## Finding the share of Se replaced by Te that gives HfSeS (P3m1) the mean nearest-neighbour distance we want

Which share of Se replaced by Te gives HfSeS (P3m1) a mean nearest-neighbour distance of 2.58 Å, to within 0.01 Å? We find out by calculating with PBE+D3(BJ) in VASP. Here the calculations cover 0, 33.3, 66.7 and 100 % and no other settings.

We start at 66.7 % and get 2.62 Å. We need a lower value but can't tell the direction from one run, so we check 33.3 %. It gives 2.60 Å. That step goes the right way but not far enough, so we push on to 0 %, which gives 2.58 Å. We are within the tolerance now, so we can stop. In total it takes three runs.